The question addressed here is which biaxial strain in the (11-20) plane gives TiCo6Ge6 (P6/mmm) a density of states near the Fermi level of 0.75 states/eV per atom, with a tolerance of 0.01 states/eV per atom. The answer is obtained from PBEsol calculations in VASP. The set of admissible settings is restricted to -2, -1, 0, +1 and +2 %.

An initial calculation at +2 % yields 0.86 states/eV per atom.
At the extreme setting used first, the computed value is too high. The remaining settings lie on a single side, and +1 % is taken next. It gives 0.82 states/eV per atom.
From the last two points, a linear estimate puts the target at roughly -0.7 %. Using -1 %, the nearest available setting, the calculation gives 0.77 states/eV per atom.
On a linear estimate from the last two runs, the target lies near -1.8 %. The closest setting available is -2 %, and the result there is 0.75 states/eV per atom.
This result is within the tolerance, and the search ends after four runs.